Effective hole mass of K2BrCl (P4/mmm) as a function of biaxial strain in the (001) plane

The aim here is to find the biaxial strain in the (001) plane at which K2BrCl (P4/mmm) has an effective hole mass of 1.48 mₑ, give or take 0.01 mₑ. Each run uses PW91 in FLEUR. Before these calculations, the crystal structures were relaxed with PBEsol. For this, the options are -1, 0, +1 and +2 %, with nothing outside that list.

First up is 0 %, giving 1.38 mₑ.

This is too low, and the right direction is not yet known. At -1 %, the second run gives 1.34 mₑ.

Drawing a straight line through the last two results puts the target near +2.5 %. We run the nearest available setting, +2 %, and get 1.48 mₑ.

Close enough to 1.48 mₑ, so no further runs are needed.